Which biaxial strain in the (001) plane brings the effective hole mass of GaInSeS (Pmn2_1) to 0.611 mₑ, within 0.005 mₑ, can be answered with r2SCAN calculations in GPAW 26.7.0, and that is what was done here. The choice is restricted to -2, -1, 0 and +1 %, since those are the only settings at which runs can be made.

The first run, at 0 %, gives 0.683 mₑ. The result lies above the target, and a second run at +1 % is needed to see which way the value moves. It comes out at 0.707 mₑ.

Reversing direction after a step the wrong way, the run at -1 % gives 0.652 mₑ. From a straight line through the last two runs, the target should be met at around -2.5 %. The closest setting is -2 %, and it gives 0.611 mₑ. The result is within the tolerance, which ends the search after four runs.